**Selecting from crystals that contain osmium by maximum atomic spin moment**

This search goes through 10 crystals that contain osmium to find one whose maximum atomic spin moment is 3.15 μB, within 0.20 μB. Candidates are run one at a time with PBE+U in VASP 6.6.1.

Earlier calculations have already provided the volume per atom of these candidates. They are listed here.

```
candidate,volume per atom (Å³)
Gd3Os2Ge3 (Cmcm),20.9
NbCo2OsO7 (Cc),13.2
Eu2Ga10PtOs2 (P4/mbm),18.0
Ba2CrOsO6 (Fm-3m),13.2
CoOsO4 (C2/m),10.8
VAg4OsO6 (C2),14.1
Cr6OsO12 (R-3),10.5
GaNi2OsO6 (P2_1/c),10.3
GdAlOs2C (Cmcm),16.2
Eu2GaOs5Si8 (I4/mmm),15.6
```

The search is guided by a trend seen in earlier results for crystals that contain osmium. Those with a larger volume per atom mostly also have a larger maximum atomic spin moment.

The first candidate is GdAlOs2C, and its maximum atomic spin moment comes out as 6.90 μB. The result is above the target. We move to a crystal with a smaller volume per atom, Cr6OsO12 at 10.5 Å³, and obtain 3.02 μB. This crystal therefore meets the target of 3.15 μB, and the search is complete after two runs.